Determination of the pressure that gives GeSnO4 (Cmmm) the required minimum direct gap

The aim is to find the pressure at which the minimum direct gap of GeSnO4 (Cmmm) reaches 2.817 eV, within 0.020 eV. This is determined by calculations with HSE06@PBE in GPAW 26.7.0. Prior to these calculations, all structures were relaxed with PBEsol. Calculations are available only at the following settings: 0, 2.5, 5 and 7.5 GPa.

A first calculation is carried out at 7.5 GPa. It gives 3.214 eV. With the first run placed at the limit of the range and its value above the target, the choice of direction is fixed. The workflow proceeds to 2.5 GPa, for which the result is 2.946 eV. From the last two points, a linear estimate puts the target at roughly 0.1 GPa. Using 0 GPa, the nearest available setting, the calculation gives 2.805 eV. This value agrees with the target of 2.817 eV within the tolerance, so no further run is required.